For LaAl2BiO6 (R32), what biaxial strain in the (0001) plane gives a band gap of 2.764 eV within 0.008 eV? Calculations with PBE, done in VASP, will tell us. The calculations can only be run at the following settings: -1.5, -0.75, 0, +0.75 and +1.5 %.

At −0.75 %, the starting point, the calculation yields 2.727 eV. We are below the target. To learn which way to go, we need a second run, and at 0 % it gives 2.689 eV. A straight line through the last two runs reaches the target at about −1.48 %. The nearest available setting is −1.5 %, which gives 2.760 eV. This meets the target within the tolerance, and the search stops here. All together, three runs were made.

All runs mentioned so far appear below, listed in the order they were made.

| strain (%) | band gap (eV) |
|---|---|
| −0.75 | 2.727 |
| 0 | 2.689 |
| −1.5 | 2.760 |